Target: a volume per atom of 20.781 Å³ within 0.020 Å³ for Si (diamond). Variable: strain along [110] under uniaxial stress. Calculations: vdW-DF-cx, SIESTA 5.4.2. Given: calculations can be carried out at -1.5, -0.75, 0, +0.75 and +1.5 % and at no intermediate or further setting.

At 0 %, the first run gives 20.620 Å³.

The value is too low. Given that stretching a crystal usually gives it more volume, the appropriate next setting is +1.5 %. The run with +1.5 % gives 20.790 Å³.

That meets the target of 20.781 Å³ within the tolerance, so no further run is needed.